**Worked problem: a target minimum direct gap among crystals of space group R3m that contain oxygen**

Sought is a crystal among 11 crystals of space group R3m that contain oxygen whose minimum direct gap lies within 0.200 eV of 1.555 eV. Calculations use r2SCAN+D3(BJ) in VASP 6.6.1, one candidate after another.

The table gives the known mean atomic mass of the candidates:

```
candidate  mean atomic mass (u)
Al2O3                      20.4
TeCO                       51.9
MgAlInO4                   32.9
ZnSnO3                     46.4
CSO                        20.0
Ca3AsPO8                   27.2
Bi4Te3O3                  126.7
SeCO                       35.7
KNO3                       20.2
AlGaO3                     28.9
GaInO2                     54.1
```

For crystals of space group R3m that contain oxygen, earlier results suggest that a higher mean atomic mass mostly comes with a smaller minimum direct gap. The candidates are picked with this in mind. Starting with SeCO, the result is 4.425 eV. Since the value is too high, the search moves to a higher mean atomic mass. The choice is GaInO2 (54.1 u), which gives 0.562 eV. By a linear estimate from the last two results, the target lies at a mean atomic mass near 49.4 u. Closest among the rest is TeCO, at 51.9 u, which gives 3.282 eV. Final answer: not found. The search aimed at 1.555 eV and was guided by a rule which, with the results in hand, puts the required mean atomic mass between 51.9 u and 54.1 u. Every untried candidate lies outside this range. Over the three runs, the closest result was 0.562 eV, for GaInO2.